### Tuning the lattice parameter b of AlGa2BAs4 (Pm) by pressure

At which pressure does the lattice parameter b of AlGa2BAs4 (Pm) come to 3.812 Å, within 0.005 Å? Calculations with GFN1-xTB in tblite 0.8.0 are used to answer this. Results can be obtained for 0, 1.5, 3 and 6 GPa, and for no setting in between or beyond.

The search begins at 0 GPa, which gives 3.841 Å.

So far the result is too high. It is known that pressure usually shortens the lattice parameters. This points to 3 GPa as the next setting, and it gives 3.787 Å.

The last two runs define a straight line that meets the target at about 1.6 GPa. Running at the nearest available setting, 1.5 GPa, gives 3.813 Å.

With this result the target of 3.812 Å is met within the tolerance, after three runs in total.

The table below lists all runs described above in the order they were performed.

| pressure (GPa) | b (Å) |
|---|---|
| 0 | 3.841 |
| 3 | 3.787 |
| 1.5 | 3.813 |